Objective: find the biaxial strain in the (0001) plane at which the in-plane stress of GeC (P6_3mc) reaches −4.530 GPa within 0.800 GPa. Each run is a GFN1-xTB calculation in tblite. Runs are available only at the following settings: -2, -1, +1 and +2 %.

The initial calculation at −2 % yields −8.296 GPa.

The current result is too low. It is known that more stretching needs more tensile stress. Accordingly, −1 % is chosen next. Result: −3.995 GPa.

This meets the target within the tolerance, which concludes the search.

Between the calculated points, −4.530 GPa would be reached near −1.12 %, as obtained by interpolation.